Locating the thickness of a film with (100) faces at which MgSiN2 (Pna2_1) attains a given surface energy

The task is to find the thickness of a film with (100) faces that brings the surface energy of MgSiN2 (Pna2_1) to 2.041 J/m² within 0.002 J/m². To this end, calculations were performed with PBEsol in VASP. It should be noted that results can be obtained only at 5.3, 7.9, 10.6 and 13.2 Å.

The initial run was made at 10.6 Å and produced 2.036 J/m². This value is too low, and a single run does not show in which direction to proceed. A second run was therefore made at 7.9 Å, giving 2.009 J/m². The last step went in the wrong direction, so the next run was made on the other side, at 13.2 Å. It gave 2.041 J/m². This lies within the tolerance of the target, and the search is concluded after three runs.